### Selection of crystals of four elements by minimum direct gap

The aim is to identify, among 9 crystals of four elements, a crystal whose minimum direct gap is 4.88 eV within 0.20 eV. Calculations with evGW0@r2SCAN in VASP are performed on one candidate at a time. The calculations rest on crystal structures obtained beforehand by relaxation with HSE06.

The candidates and their known values of the mean atomic mass are presented in the following table.

```
candidate,mean atomic mass (u)
Zr2HfTiO8 (Cmm2),44.73
BaTi2PbO6 (Pmm2),53.63
Be2Cd3Se4S (I-4m2),70.32
ScGaB2O6 (R-3),23.23
ZnCu2SiTe4 (I-42m),91.37
Ga2Cu2Se3S (C2),66.94
Zr2TiGeO8 (Cmm2),35.91
Al4Sb2AsP (Cm),57.17
SrSc2ZrO6 (P4/mmm),36.48
```

For crystals of four elements, the minimum direct gap has been found in most cases to decrease as the mean atomic mass increases, which informs the selection of the next candidate.

For Al4Sb2AsP, the first candidate, the minimum direct gap is found to be 1.76 eV. Because this value is below the target, the next calculation concerns ScGaB2O6, whose mean atomic mass is lower, at 23.23 u. It returns 8.31 eV. A straight line through the last two results places the target at a mean atomic mass of about 41.00 u. Among the remaining candidates, Zr2HfTiO8 comes nearest, with 44.73 u, and gives 4.97 eV. This crystal thus satisfies the condition of the search, which ends here.